The search covers 13 crystals of three elements. Mean nearest-neighbour distance is calculated successively with r2SCAN in the unnamed plane-wave code until a value within 0.0400 Å of 1.8646 Å is found.

Known values of mean atomic mass for all candidates:

| candidate | structure | mean atomic mass (u) |
|---|---|---|
| NbAlO4 | Pbcn | 30.65 |
| Ti4Co7Ge6 | Im-3m | 61.16 |
| ScAlO3 | Pnma | 23.99 |
| LuSc3S4 | Pm-3m | 54.76 |
| MgScCu2 | Heusler | 49.09 |
| Mn4GeTe5 | R-3m | 93.04 |
| Hf4BN3 | Pm-3m | 95.85 |
| TaSeO | Cmmm | 91.97 |
| Cd4TeSe3 | P-43m | 101.77 |
| Ti2NiMo | P4/mmm | 62.59 |
| MgGa2O4 | Imma | 32.54 |
| In3Te2S | I4/mmm | 105.29 |
| Zn6As3P | R-3m | 64.80 |

For crystals of three elements, earlier results indicate that the mean nearest-neighbour distance is mostly larger where the mean atomic mass is higher. Candidates are selected accordingly.

The search starts with Hf4BN3, which gives 2.2956 Å.

Too high. Next candidate with a lower mean atomic mass: Ti2NiMo (62.59 u), result 2.6618 Å.

The result for Ti2NiMo moved away from the target, contrary to the rule of thumb. Mean atomic mass is therefore not the only factor. Since the value is above the target, NbAlO4 is chosen for its lower mean atomic mass (30.65 u). Result: 1.8835 Å.

The result matches 1.8646 Å, so this crystal is the one sought. The search ends after three runs.